### Density of TiNb5W2C4 (Pm) versus strain along [001] under uniaxial stress: search for a target value

Target: a density of 9.77 g/cm³ for TiNb5W2C4 (Pm), within 0.01 g/cm³. The strain along [001] under uniaxial stress is varied, and each run is calculated with PBEsol in VASP. Results can be obtained for -0.8, 0, +0.8 and +1.6 %, but not for intermediate or other settings.

We start at +0.8 % and obtain 9.70 g/cm³. The current value is too low, and stretching a crystal usually lowers its density. The search therefore moves to 0 %, which yields 9.73 g/cm³.

A straight line through the two latest results meets the target near -1.07 %, so -0.8 % is run next. It gives 9.77 g/cm³. This satisfies the target within tolerance, and the search ends.

The runs described above are collected below in the order performed.

\begin{tabular}{lr}
\hline
strain (\%) & density (g/cm³) \\
\hline
0.8 & 9.70 \\
0 & 9.73 \\
-0.8 & 9.77 \\
\hline
\end{tabular}